The question was at which biaxial strain in the (010) plane the effective hole mass of LaLuTaNbO8 (P2) would be 2.027 mₑ, with a tolerance of 0.004 mₑ. It was answered by runs with LAK in VASP. Before these calculations, all structures had been relaxed using r2SCAN. Only the settings -2, -1, 0, +1 and +2 % were open to calculation.

The search began at 0 %, where the calculation gave 2.007 mₑ.

The value lay below the target. Since a single run gave no direction, a second was made at −1 %, giving 2.028 mₑ.

This lay within the tolerance, and no further settings were tried.

Interpolating between the runs, exactly 2.027 mₑ would have been reached at about −0.95 %.